# Finding the biaxial strain in the (10-10) plane that gives In2AsP (R3m) a target mean nearest-neighbour distance

I look for the biaxial strain in the (10-10) plane that gives In2AsP (R3m) a mean nearest-neighbour distance of 2.551 Å, within 0.002 Å. Method: PET-OMAD-S, run in UPET 0.3.1. I have no settings other than -1.5, 0, +1.5 and +3 % to work with.

I start at 0 %. It gives 2.569 Å. The value so far is too high. Since stretching a crystal usually moves its atoms apart, I moved to -1.5 %, which gave 2.550 Å. That meets the target of 2.551 Å, and I end the search. An interpolation between runs puts 2.551 Å at about -1.42 %.